# Finding a crystal with a set Fermi velocity among crystals of space group Immm

The question was which of 10 crystals of space group Immm has a Fermi velocity of 5.033 ×10⁵ m/s, within 0.200 ×10⁵ m/s. We calculated the Fermi velocity for one candidate at a time with PBEsol in the unnamed plane-wave code.

From earlier calculations we had the following values of volume per atom for the candidates.

| candidate | volume per atom (Å³) |
|---|---|
| ZrNbSi2 | 16.51 |
| AuPd2 | 15.34 |
| HfNbSi2 | 16.24 |
| NbMo3 | 15.80 |
| NbWSi2 | 14.81 |
| VMo3 | 14.70 |
| In3Ni | 20.51 |
| AlRu3 | 13.34 |
| VCo2 | 10.89 |
| NbCu2 | 13.47 |

Among crystals of space group Immm, a larger volume per atom had mostly gone with a higher Fermi velocity in earlier results, and we chose candidates accordingly.

We started with VMo3, which gave 6.697 ×10⁵ m/s. Since the result was too high, we chose AlRu3, with a smaller volume per atom (13.34 Å³). Its result was 3.244 ×10⁵ m/s. Following a straight line through the last two points, we aimed for a volume per atom of about 14.04 Å³. The nearest remaining crystal, NbCu2 at 13.47 Å³, gave 4.558 ×10⁵ m/s. After three runs, the search was stopped. The earlier results and the search rule pointed to a volume per atom between 13.47 Å³ and 14.70 Å³ for a target of 5.033 ×10⁵ m/s. No untried candidate lay in that interval, and the nearest value found was 4.558 ×10⁵ m/s, for NbCu2.